# On the thickness of a film with (0001) faces required for a given mean nearest-neighbour distance of Cu (P6_3/mmc)

Calculations with PET-OMAD-S, performed in UPET 0.3.1, are used to determine the thickness of a film with (0001) faces at which Cu (P6_3/mmc) attains a mean nearest-neighbour distance of 2.5137 Å, to within 0.0004 Å. The set of settings at which calculations were possible is limited to 6.2, 10.4, 14.5 and 18.7 Å.

The first calculation, at 10.4 Å, gives 2.5119 Å. As the value is too low and the direction of change is not yet known, a further calculation is performed at 6.2 Å. It gives 2.5069 Å.

Since the value moved away from the target, the search turns to the other side, where a calculation at 18.7 Å gives 2.5150 Å. The target falls between the values found at 10.4 Å and 18.7 Å. An intermediate setting, 14.5 Å, is chosen next and gives 2.5139 Å. The target is thus reached within the tolerance, and the search ends here.